Target: a density of 8.302 g/cm³ for Co2SiGe (P2_1), within 0.007 g/cm³. Setting varied: strain along [001] under uniaxial stress. Each run is calculated with PET-MAD-S 1.6+D3(BJ) in UPET. Only the settings -1.2, 0, +1.2 and +2.4 % are supported for runs.

Starting at 0 %, the run returns 8.255 g/cm³.

The result is too low, and because stretching a crystal usually lowers its density, the search moves to −1.2 %. This run gives 8.299 g/cm³. The search ends at −1.2 %, where the result of 8.299 g/cm³ is within the tolerance.